Goal: find the strain along [110] under uniaxial stress at which SrTiO3 (cubic perovskite) has a mean nearest-neighbour distance of 2.1144 Å, within 0.0005 Å. We use rigid-ion Morse calculations in LAMMPS 22 Jul 2025. Values are available at -1, 0, +1 and +2 %. Other settings have no entries.

First run: at 0 %, 2.1238 Å.

The current value is too high. The next setting is -1 %, because stretching a crystal usually moves its atoms apart. The result is 2.1144 Å. This is close enough to 2.1144 Å. The search is complete.